The aim is to find, among 8 films that contain germanium, one with an ionisation energy of 5.0 eV (tolerance 0.1 eV). Each candidate is calculated in turn with LDA in SIESTA 5.4.2. The input structures are PBEsol-relaxed.

Each candidate already has a calculated band gap from earlier work. These are the values:

| candidate | crystal structure | film | band gap (eV) |
|---|---|---|---|
| SiGeN2O(010) | Cc | 8.5 Å | 2.345 |
| LiGaGe(11-20) | P6_3mc | 4.2 Å | 0.209 |
| Ge15As2N18(0001) | – | 8 Å, As at the surface | 0.806 |
| SiGe3(10-11) | R-3m | 3.4 Å, H-capped | 2.080 |
| TiGeO4(010) | Cmmm | 6.4 Å | 1.686 |
| Si2GeN4(010) | P2_1/m | 7.4 Å | 0.959 |
| Si2Ge3Sn(11-20) | P3m1 | 6.1 Å, H-capped | 1.415 |
| GeSnTeSe(11-20) | R3m | 8.4 Å | 0.631 |

Previous results for films that contain germanium say that a larger band gap mostly means a higher ionisation energy, at least within this group. The search relies on that.

The calculated ionisation energy of Si2GeN4(010), the first candidate, is 6.0 eV. That is above target. Next is LiGaGe(11-20), with a smaller band gap of 0.209 eV. Result: 3.7 eV. From a straight-line estimate the target should lie at a band gap of about 0.633 eV. Next is GeSnTeSe(11-20) (0.631 eV), giving 4.8 eV. Linear estimate from the last two points: band gap about 0.708 eV. Nearest candidate left: Ge15As2N18(0001) at 0.806 eV. Result: 5.7 eV. Nothing found. Going by the data collected and the rule the search follows, the window for band gap is 0.631 eV to 0.806 eV, and no remaining candidate sits inside it. The nearest value came from GeSnTeSe(11-20): 4.8 eV.